Finding the biaxial strain in the (001) plane that gives CaLa2S4 (I-42d) a chosen band gap

Question: at which biaxial strain in the (001) plane does the band gap of CaLa2S4 (I-42d) reach 3.047 eV, within 0.010 eV? Calculations with HSE06@PBE in GPAW 26.7.0 answer it. Relaxation of the structures was done first, with PBEsol. The accessible settings are limited to -2, -1, 0, +1 and +2 %.

The first run, at 0 %, gives 3.112 eV. The value is above the target, but one run cannot show the direction. At +1 % the result is 3.165 eV. By a straight line through the last two points, the target lies at about −1.2 %. −1 % is nearest and gives 3.042 eV. The result is close enough to 3.047 eV, and the search is complete after three runs.